# Finding the biaxial strain in the (100) plane that gives Ta2NbMoC4 (C2/m) a wanted mean nearest-neighbour distance

At which biaxial strain in the (100) plane does the mean nearest-neighbour distance of Ta2NbMoC4 (C2/m) reach 2.186 Å, within 0.001 Å? We answer this with PBEsol calculations in GPAW 26.7.0. The choice is limited to -1.5, -0.75, 0, +0.75 and +1.5 %, the only settings at which runs can be made.

The search begins at 0 %, which gives 2.191 Å. The current value is too high. Since stretching a crystal usually moves its atoms apart, we choose −1.5 %, and the result is 2.181 Å.

A straight line through the last two runs reaches the target at about −0.75 %. The nearest available setting is −0.75 %, which gives 2.186 Å. The result is within the tolerance, so no more runs are needed. The search took three runs.